I want the share of Al replaced by In at which AlBN2 (Cm) has a band gap of 0.24 eV, to within 0.10 eV. The runs are PBE calculations in CP2K. Before these calculations I had relaxed all crystal structures with PBEsol. The settings available to me are 0, 33.3, 66.7 and 100 %, and no others.

I start at 66.7 %, which gives 1.16 eV. Too high. With a single run I cannot tell the direction, so I make a second run at 33.3 %, which gives 2.33 eV. The linear estimate from the last two runs is about 93 %. Nearest setting available: 100 %. Result: 0.22 eV. This is close enough to 0.24 eV, and the search ends.